For Ba2SrZr2SnO9 (P3m1), the pressure giving a lattice parameter a of 5.80 Å, within 0.01 Å, is located through PBE calculations in VASP 6.6.1. The available settings are limited to 0, 4, 8, 12 and 16 GPa. No other values can be run.

The search begins at 0 GPa, with a result of 5.94 Å. The value is too high. Since pressure usually shortens the lattice parameters, the next run uses 4 GPa, which gives 5.89 Å. A straight-line estimate gives about 11.2 GPa. The nearest setting, 12 GPa, yields 5.80 Å. The target is met within the tolerance, which ends the search.